The aim is to find the thickness of a film with (11-20) faces at which MoN (WC type) has a mean nearest-neighbour distance of 2.0913 Å (within 0.0002 Å), using PBE calculations carried out with VASP. Runs are restricted to 4.3, 5.7, 7.2 and 8.6 Å.

At 8.6 Å, the initial value is 2.1250 Å. Here the opening run sat at a limit of the range and came out too high. The search therefore turns to the remaining side, where 5.7 Å gives 2.0914 Å. Since this is within the tolerance, no further runs are needed, and the search is complete after two runs.